## Determination of the pressure that gives ScGe2SbTe5 (P3m1) a specified band gap

For ScGe2SbTe5 (P3m1), the pressure is sought at which the band gap equals 0.34 eV within a tolerance of 0.01 eV. The band gap is calculated with r2SCAN+rVV10 using VASP 6.6.1. Calculations are available only at 0, 1, 2 and 3 GPa.

A first calculation at 0 GPa yields 0.42 eV.
A value that is too high at the very edge of the range leaves only one direction open. Accordingly, 1 GPa is tried next, with a result of 0.34 eV.
This satisfies the tolerance. The search therefore ends, having required two runs in total.